Out of 9 crystals that contain silicon, we want the one with a band gap of 3.176 eV within 0.200 eV. The band gap comes from revPBE calculations in SIESTA, done candidate by candidate.

The candidates and their known mean atomic mass are listed in the table below.

| candidate | structure | mean atomic mass (u) |
|---|---|---|
| Si3N4 | P6_3/m | 20.0 |
| CoNi2Si6 | P-3m1 | 38.3 |
| SiPbO3 | cubic perovskite | 56.7 |
| ZnSiP2 | P-4m2 | 38.9 |
| SnSiO3 | cubic perovskite | 39.0 |
| NiRu3Si4 | Pm | 59.3 |
| CdSi2SnO7 | C2 | 36.3 |
| Si2CO6 | C2 | 18.2 |
| RuSi2 | fluorite | 52.4 |

To pick candidates we lean on earlier results for crystals that contain silicon: those with a higher mean atomic mass mostly have a smaller band gap.

We begin with ZnSiP2 and obtain 0.751 eV. To bring the value up we choose a lower mean atomic mass: Si3N4 has 20.0 u and gives 4.100 eV. To bring the value down we choose a higher mean atomic mass: CdSi2SnO7 has 36.3 u and gives 2.322 eV. Closing this search with no result. The mean atomic mass we need lies between 20.0 u and 36.3 u, judging from the results and from the rule we used to choose candidates. There is no candidate left untried in that range. Our best result was 2.322 eV, obtained for CdSi2SnO7.